We want to know the strain along [11-20] under uniaxial stress for which the uniaxial stress of GaIn3Sb2As2 (R3m) comes to 0.56 GPa within 0.06 GPa. Calculations with PBE, carried out in VASP, will tell us. Keep in mind that runs are available only at -1, -0.5, +0.5 and +1 %, so the answer has to be one of these values.

At −0.5 %, where we start, the calculation gives −0.27 GPa. Our current result is too low, and we know that more stretching needs more tensile stress. This tells us which side of the range to search, and the next run, with +0.5 %, gives 0.27 GPa.

The linear estimate based on the last two runs is about +1.04 %. Since +1 % is the nearest setting we have, we run there and find 0.58 GPa. This result is within the tolerance, which completes the search.